For GaInN2 (Cm), I searched for the share of Ga replaced by Al that gives a density of 5.7 g/cm³, within 0.1 g/cm³. The runs used PET-OMat-S in UPET. At the moment the only settings I can compute are 0, 33.3, 66.7 and 100 %.

Starting at 0 %, I got 6.4 g/cm³. Since the first run already used a setting at the end of the range, there was nowhere to go but back. Its value had been too high. I moved to 33.3 %. That run gives 6.1 g/cm³. A straight line through the last two runs reaches the target at about 78 %. The nearest available setting is 66.7 %, which gives 5.7 g/cm³. This is close enough to 5.7 g/cm³. The search ends after three runs.